This section describes a search for the strain along [001] under uniaxial stress that brings the maximum zone-centre phonon frequency without LO shift of RuO2 (rutile) to 696.5 cm⁻¹, within a tolerance of 0.6 cm⁻¹. All runs used PET-MAD-S 1.6 in UPET 0.3.1. Runs could be performed only at -1, -0.5, 0, +0.5 and +1 %.

At 0 %, the first calculation yields 697.9 cm⁻¹. The result is too high, but with only one point the direction of change is unknown. A second run at −0.5 % gives 694.7 cm⁻¹. The target of 696.5 cm⁻¹ lies between the results for the neighbouring settings −0.5 % and 0 %, but neither result is within the tolerance. The closest is 0 %, with 697.9 cm⁻¹. A straight line between the two results reaches the target at about −0.22 %.